Which of 10 crystals of the CsCl type has a volume per atom of 8.30 Å³, within 0.80 Å³? We answer this by calculating the volume per atom with TPSS in VASP, one candidate after the other. For every candidate, the mean atomic mass is known beforehand and given below.

```
candidate  mean atomic mass (u)
BeCo                         34
InAg                        111
TlBr                        142
PdSn                        113
ScRu                         73
MnCo                         57
NbRu                         97
TaRu                        141
VRu                          76
RbI                         106
```

For crystals of the CsCl type, earlier results suggest that the volume per atom is mostly larger when the mean atomic mass is higher. The choice of candidates follows this trend.

We start with RbI, which gives 45.35 Å³.

That is too high, so the next candidate has a lower mean atomic mass: BeCo, with 34 u. It gives 8.54 Å³.

Its result is within the tolerance, so the search stops here with this crystal as the answer.